# Finding the pressure that gives WMo3Se2S6 (Cm) its target density

This memo tracks a search: for WMo3Se2S6 (Cm), what pressure brings the density to 6.52 g/cm³ within 0.03 g/cm³? Each run uses PBE+D3(BJ) in VASP. Keep in mind that the calculations can only be done at 0, 1.5, 3 and 6 GPa.

At 0 GPa, the first result is 6.34 g/cm³. So far the result is too low. We know that pressure raises the density, so that points to 1.5 GPa as the next setting. It gives 6.51 g/cm³. Good enough: it is inside the tolerance band around 6.52 g/cm³, so no further runs are needed.